### LiAl3 (Cu3Au type): strain along [111] under uniaxial stress required for a specified volume per atom

Calculations with LDA in SIESTA are used to find the strain along [111] under uniaxial stress at which LiAl3 (Cu3Au type) has a volume per atom of 15.601 Å³, within 0.009 Å³. The workflow accepts -0.75, 0, +0.75 and +1.5 % as settings and no others.

Starting at 0 %, the run returns 15.661 Å³.

-0.75 % is chosen next because the value is too high and stretching a crystal usually gives it more volume. The calculation returns 15.600 Å³.

This value is close enough to the target, and the search stops here.

Between the runs, interpolation gives about -0.738 % for exactly 15.601 Å³.